Searching over the biaxial strain in its plane for a target ionisation energy in BiSbTe3 (single layer)

This section shows how the biaxial strain in its plane needed for an ionisation energy of 5.15 eV in BiSbTe3 (single layer) can be found by calculation. We accept a deviation of 0.01 eV and use PBE in CP2K. The crystal structures used here had previously been relaxed with PBEsol. In the present case, a calculation can be run at -1, -0.5, 0, +0.5 and +1 % only.

To begin with, we try 0 %, and the result is 5.13 eV.

This is too low. Since a single run does not tell us in which direction to go, we make a second run at −0.5 %, which gives 5.10 eV.

The last two runs define a straight line, which crosses the target at approximately +0.33 %. At the nearest available setting, +0.5 %, we obtain 5.16 eV.

This is within the tolerance of the target, so the search ends here after three runs.